### Searching among crystals that contain cadmium for a chosen mean nearest-neighbour distance

The question here is which of 13 crystals that contain cadmium has a mean nearest-neighbour distance of 2.62 Å, to within 0.03 Å. I calculated the mean nearest-neighbour distance of the candidates one after another with SevenNet-l3i5, using SevenNet 0.13.0.

I list below the mean atomic mass of each candidate, which is known in advance.

```
candidate           mean atomic mass (u)
MgZnCdS3 (P3m1)                     49.7
Cd8Se5S3 (R3m)                      86.9
Mg2Zn2Cd2S5O (Cm)                   48.4
CdSiN2 (P3m1)                       42.1
CaZn4CdO6 (Cm)                      42.5
CdSeO4 (Cmcm)                       42.6
MnCdO2 (R-3m)                       49.8
Mg3Zn4CdO8 (R-3m)                   35.9
TmCd (CsCl type)                   140.7
MgSc6CdC2 (Fm-3m)                   43.0
CdSe (wurtzite)                     95.7
Mg2ZnCdO4 (R3m)                     36.3
Cd5Te2SeS2 (I-4m2)                  96.0
```

The choice of candidates was guided by earlier results for crystals that contain cadmium, in which a higher mean atomic mass was mostly accompanied by a larger mean nearest-neighbour distance.

The first candidate was MnCdO2, for which I obtained a mean nearest-neighbour distance of 2.29 Å.

This is too low, so I turned to a crystal with a higher mean atomic mass: Cd8Se5S3, whose mean atomic mass is 86.9 u. It gave 2.63 Å.

With this result inside the tolerance, I identified this crystal as the one sought.